A crystal with a given minimum direct gap among crystals of four elements

Calculations with PBEsol in the unnamed plane-wave code are run on 12 crystals of four elements, one after the other, until one has a minimum direct gap of 2.168 eV within 0.100 eV.

The table below lists the mean nearest-neighbour distance of each candidate from earlier calculations.

| candidate | structure | mean nearest-neighbour distance (Å) |
|---|---|---|
| Mg4SiGeO8 | I-4 | 1.780 |
| AlGaP2S8 | C2 | 2.088 |
| Sc2AlIn2N5 | R3m | 2.207 |
| ScAlSb2O6 | R3m | 1.957 |
| Mg2Zn2HgSe5 | I-4m2 | 2.508 |
| SrSc2HfO6 | Imm2 | 2.062 |
| RbKBi2F8 | P2/m | 2.381 |
| MgSnPbBr6 | P312 | 2.760 |
| SiGe2SnO8 | P3m1 | 1.691 |
| TiCdCu2S4 | I-42m | 2.306 |
| Al3BAsP3 | Pmm2 | 2.264 |
| CaCdBiF | P4/nmm | 2.694 |

Earlier results for crystals of four elements show that those with a larger mean nearest-neighbour distance mostly have a smaller minimum direct gap. This guides the choice. Al3BAsP3 is calculated first. The minimum direct gap is 0.648 eV. The result falls short of the target. We move to ScAlSb2O6, with a smaller mean nearest-neighbour distance of 1.957 Å, and get 3.178 eV. A straight line through the last two results puts the target at a mean nearest-neighbour distance of about 2.080 Å. Of those left, AlGaP2S8 is nearest, with 2.088 Å. It gives 2.196 eV. This meets the target of 2.168 eV. The search ends here.